Searching crystals of two elements for a target effective hole mass

The target is an effective hole mass of 1.9 mₑ, with a tolerance of 0.1 mₑ. There are 8 crystals of two elements to choose from. Each effective hole mass comes from an LDA calculation in VASP 6.6.1. Geometries were taken from a PBEsol relaxation done beforehand. Previously calculated values of the band gap are shown below. Each row is one candidate.

| candidate | structure | band gap (eV) |
|---|---|---|
| Si9Ge | Cm | 0.5 |
| Si3N4 | P31c | 4.5 |
| SiO2 | P4_32_12 | 5.3 |
| BaCl2 | P-62m | 4.2 |
| TiO2 | rutile | 1.8 |
| ZrO2 | Pca2_1 | 3.8 |
| SiGe2 | P3m1 | 0.3 |
| Si3Ge | Pmm2 | 0.4 |

Candidates are chosen with one trend in mind. In earlier results for crystals of two elements, those with a larger band gap mostly show a larger effective hole mass. The first candidate is Si9Ge. Its effective hole mass comes out as 0.2 mₑ. This is too low. So a crystal with a larger band gap is next: ZrO2, with 3.8 eV. It gives 1.9 mₑ. The search is complete after two runs. This crystal meets the target.